We search 15 crystals that contain oxygen for a Debye temperature of 580 K, within 20 K. Each candidate is calculated in turn with N12 in VASP.

We already have the mean atomic mass for every candidate, as follows.

| candidate | mean atomic mass (u) |
|---|---|
| PbO (rock salt) | 112 |
| Rb2KTaNb2O9 (P3m1) | 48 |
| BaSrTi2O6 (R3m) | 42 |
| SrO (zinc blende) | 52 |
| Mg2ZnCdO4 (R-3m) | 36 |
| BaGeO3 (cubic perovskite) | 52 |
| MgSiO3 (R3c) | 20 |
| SrO (P6_3/mmc) | 52 |
| BaO (rock salt) | 77 |
| BaTiO3 (cubic perovskite) | 47 |
| SrO (rock salt) | 52 |
| Rb2KNb3O9 (P3m1) | 42 |
| BaTiO3 (R3m) | 47 |
| MgTiO3 (R3c) | 24 |
| BaSiO3 (cubic perovskite) | 43 |

For crystals that contain oxygen, a higher mean atomic mass mostly goes with a lower Debye temperature. The choice of candidate follows this. PbO is calculated first. The Debye temperature is 244 K. The value is below the target, so we pick a lower mean atomic mass. BaO has 77 u and gives 297 K. To bring the value up, a crystal with a lower mean atomic mass is chosen. This is Rb2KTaNb2O9 (48 u), which gives 318 K. The result falls short of the target. We move to MgSiO3, with a lower mean atomic mass of 20 u, and get 1010 K. From a straight line through the last two points, the target lies near a mean atomic mass of 37 u. We take Mg2ZnCdO4, at 36 u, and get 560 K. This is the crystal sought. The search ends after five runs.